Tuning the density of TaAlO4 (Pbcn) through the biaxial strain in the (010) plane

At which biaxial strain in the (010) plane does the density of TaAlO4 (Pbcn) reach 7.58 g/cm³, to within 0.01 g/cm³? Calculations with PBEsol in VASP 6.6.1 answer the question. The available runs cover -1, -0.5, 0, +0.5 and +1 % and nothing in between.

At 0 %, the first calculation yields 7.50 g/cm³.

The value so far is too low. Since stretching a crystal usually lowers its density, the next setting to try is −1 %, which gives 7.58 g/cm³. With the target reached within the tolerance, no further runs are needed. In total the search took two runs.